# A search among crystals that contain aluminium for a crystal with a given minimum direct gap

The question is which of 15 crystals that contain aluminium has a minimum direct gap of 0.7 eV, within 0.1 eV. We calculate the minimum direct gap for one candidate at a time, with PBEsol in Quantum ESPRESSO.

Previous calculations provide the mean nearest-neighbour distance of all candidates, and we summarise them in the table that follows.

| candidate | mean nearest-neighbour distance (Å) |
|---|---|
| GaAl3N4 (R-3m) | 2.04 |
| Y2AlGa2N5 (R-3m) | 2.20 |
| YSc2AlN4 (C2) | 2.15 |
| Sr2VAlO6 (Fm-3m) | 2.04 |
| BaAlGaBr2O3 (P-62c) | 2.19 |
| SrTiAl2O6 (P4/mmm) | 1.96 |
| ZnAlGaO4 (Imma) | 1.94 |
| TiAlAu (half-Heusler) | 2.61 |
| MgAl2GeN4 (I-4) | 1.91 |
| Sc3AlN4 (I4/mmm) | 2.15 |
| HfAl2PbO6 (P4/mmm) | 1.98 |
| YScAl2N4 (R3m) | 2.16 |
| NbAlO4 (P2_12_12) | 1.92 |
| ScAl4GaN6 (P3m1) | 1.91 |
| Y5AlN6 (P-6m2) | 2.21 |

Previous results for crystals that contain aluminium suggest a rule we can use here: a larger mean nearest-neighbour distance mostly comes with a smaller minimum direct gap. We pick candidates accordingly. The first calculation, for HfAl2PbO6, gives 3.0 eV. Since we are above the target, we move to a larger mean nearest-neighbour distance. Y5AlN6, at 2.21 Å, gives 1.1 eV. The result is above the target. We therefore choose a candidate with a larger mean nearest-neighbour distance, namely TiAlAu (2.61 Å), and obtain 0.8 eV. This value matches the target of 0.7 eV, so the crystal is the one sought, and we stop here.